### Crystals of space group I4/mmm screened for a given density of states near the Fermi level

Calculations with r2SCAN+rVV10 in VASP were run one candidate at a time to find which of 9 crystals of space group I4/mmm had a density of states near the Fermi level of 0.596 states/eV per atom, within 0.010 states/eV per atom. All structures used here had first been relaxed with PBE+D3(BJ).

The mean atomic mass of each candidate was already known and is listed below.

```
candidate  mean atomic mass (u)
PdAs2                        85
WSi2                         80
WN                           99
TiN                          31
LaI2                        131
WP2                          82
MoN                          55
CrN                          33
WGe2                        110
```

The choice of the next candidate followed earlier results for crystals of space group I4/mmm, in which a higher mean atomic mass was mostly accompanied by a lower density of states near the Fermi level.

The calculation for the first candidate, PdAs2, gave 0.397 states/eV per atom.

Since the value was too low, the next candidate had a lower mean atomic mass. This was CrN, with a mean atomic mass of 33 u, and it gave 0.600 states/eV per atom.

The search ended with CrN, whose result of 0.600 states/eV per atom met the target. It had taken two runs.